### Search over strain along [100] under uniaxial stress for a target volume per atom in Sr2TaFeO6 (P4/mmm)

The objective was a volume per atom of 13.006 Å³ (tolerance 0.010 Å³) for Sr2TaFeO6 (P4/mmm), adjusted through the strain along [100] under uniaxial stress. Runs were done in SevenNet with SevenNet-0. Only the settings -1.6, -0.8, 0, +0.8 and +1.6 % were available for runs.

The first run, at -0.8 %, gave 13.030 Å³. It was known that stretching a crystal usually gives it more volume. As the current value was too high, the search moved to -1.6 %, which gave 12.978 Å³. The search was closed with no setting inside the tolerance. Results for -1.6 % and -0.8 %, which were neighbours in the available set, lay on either side of 13.006 Å³. -0.8 % gave the closer value, 13.030 Å³. A straight-line fit between them reached the target at approximately -1.17 %.